For SnGeSiC (R3m), the strain along [0001] under uniaxial stress is sought that yields a volume per atom of 17.653 Å³, with a tolerance of 0.020 Å³. Answers are obtained from LDA calculations carried out with CP2K 2026.2. The available runs are restricted to settings of -2, -1, 0, +1 and +2 %.

We begin at 0 %, which gives 17.704 Å³.

The value obtained so far is too high. Since stretching a crystal usually gives it more volume, the next run used -2 %, which gave 17.462 Å³.

The target is located between the runs at -2 % and 0 %. Accordingly, -1 % is tried next and gives 17.582 Å³.

Although -1 % and 0 % are neighbouring settings whose results enclose the target of 17.653 Å³, both remain outside the tolerance. The search therefore ends without a match. The closest result, 17.704 Å³, belongs to 0 %, and interpolation suggests that the target would be reached at about -0.4 %.

All runs described above are collected in the table below, in chronological order.

```
strain (%)  volume per atom (Å³)
0                         17.704
-2                        17.462
-1                        17.582
```